## Finding the thickness of a film with (10-11) faces that gives Ni (hcp) the wanted density of states near the Fermi level

The question addressed here is at which thickness of a film with (10-11) faces the density of states near the Fermi level of Ni (hcp) reaches 1.451 states/eV per atom, within 0.010 states/eV per atom, and calculations with VASP 6.6.1 at the TASK level are used to answer it. The crystal structures used here had previously been relaxed with PBEsol. Only the settings 3.7, 5.6, 7.5 and 9.4 Å are accessible to the calculations, which restricts the comparison to these points.

At 7.5 Å, the initial calculation yields 1.695 states/eV per atom. Being too high, the value calls for a second run to find the direction, and at 5.6 Å this yields 1.533 states/eV per atom. The last step went in the right direction but not far enough, so the next run is made further on, at 3.7 Å, giving 1.458 states/eV per atom. This value is within the tolerance of the target, so no further runs were needed, and the search was complete after three runs.